At which pressure does the lattice parameter a of Tc (hcp) reach 2.7213 Å, within 0.0030 Å? We answer this with PBE calculations in Quantum ESPRESSO 7.5. The choice of settings is limited to 0, 5, 10 and 20 GPa.

At 0 GPa, the first calculation yields 2.7504 Å. The value so far is too high. Since pressure usually shortens the lattice parameters, the next run uses 10 GPa. It gives 2.7218 Å. The value is close enough to the target, so the search ends after two runs.